Our target is a surface energy of 0.25 J/m², within 0.02 J/m², among 14 films that contain iodine. The surface energy is calculated one crystal at a time with r2SCAN in VASP.

The table lists the mean nearest-neighbour distance of each candidate, as known from earlier calculations.

```
candidate        crystal structure    film  mean nearest-neighbour distance (Å)
CaI2(001)                     Pnnm   4.5 Å                               3.0363
RbAuI3(100)                   C2/m  17.6 Å                               2.8573
YTi2S4I(101)                P4/mmm  12.4 Å                               2.4190
Cs2PtI6(111)                 Fm-3m  13.0 Å                               2.9926
Ca2PI(11-20)                  R-3m  12.9 Å                               2.9091
NaI(001)                 rock salt  12.8 Å                               3.1847
NaIO4(001)                  I4_1/a  11.7 Å                               1.8897
Rb2ICl(110)                 P4/mmm  14.6 Å                               3.4830
Cs2SnI6(111)                 Fm-3m  20.0 Å                               3.1567
InI(001)                      Cmcm   7.0 Å                               3.1575
RbKIBr(110)                 P4/mmm  10.4 Å                               3.4633
Au4IN(100)                   I-4m2   3.6 Å                               2.1199
ScCu2IN2(11-20)              P-6m2   8.1 Å                               2.1003
Rb2PtI6(111)                 Fm-3m  19.3 Å                               2.9677
```

For films that contain iodine, earlier results suggest a simple rule: a larger mean nearest-neighbour distance mostly means a lower surface energy. We follow it here.

We begin with ScCu2IN2(11-20), which gives 0.48 J/m². The value is too high. Going to a larger mean nearest-neighbour distance, the next candidate is RbAuI3(100) at 2.8573 Å, giving 0.13 J/m². A linear estimate from the last two results points to a mean nearest-neighbour distance of roughly 2.5978 Å. The closest remaining candidate is YTi2S4I(101), at 2.4190 Å, which gives 0.27 J/m². That is within the tolerance, so the search is over.